Setting the median optical transition energy of InAgSe2 (I-42d) by strain along [001] under uniaxial stress

Target: a median optical transition energy of 4.948 eV, within 0.004 eV, for InAgSe2 (I-42d). Setting varied: strain along [001] under uniaxial stress. Method: r2SCAN (shifted to the B1WC gap) in VASP. No setting other than 0, +0.8, +1.6 and +2.4 % can be run.

At +1.6 %, the first run yields 4.918 eV. One run cannot show the direction for a value below the target. A run at +2.4 % is added and gives 4.884 eV. A straight line through the two latest results meets the target near +0.89 %, so the next run uses +0.8 % and gives 4.950 eV. That result meets the target of 4.948 eV within the tolerance. The search stops after three runs.